We vary the pressure for CoIrRu2Si8 (R3m). The goal is a volume per atom of 13.5 Å³, within 0.1 Å³. The calculations use PBEsol in VASP 6.6.1. Only a fixed set of settings is available. These are 0, 3, 6 and 12 GPa.

We begin with 0 GPa. This gives 14.3 Å³.

Our value is too high. It is known that pressure lowers the volume per atom. This points to 3 GPa as the next setting. With 3 GPa, the value is 14.1 Å³.

By a straight line through the last two points, the target lies at about 12.0 GPa. We run at 12 GPa, the nearest setting. This gives 13.5 Å³.

The result agrees with 13.5 Å³ within the tolerance. The search ends after three runs.